Here the aim is to adjust the biaxial strain in the (010) plane until the density of TiWO5 (Amm2) comes within 0.01 g/cm³ of 6.02 g/cm³. Each run is a calculation with PBEsol in CP2K. It should be kept in mind that runs are possible at -3, -2, -1 and 0 % and at no other settings.

Our starting point is -1 %, which gives 5.84 g/cm³.

The current value is too low. From physics we expect the following: stretching a crystal usually lowers its density. Following this, we continue with -3 % and obtain 6.02 g/cm³. The result meets the target of 6.02 g/cm³ within the tolerance, and no further runs are needed.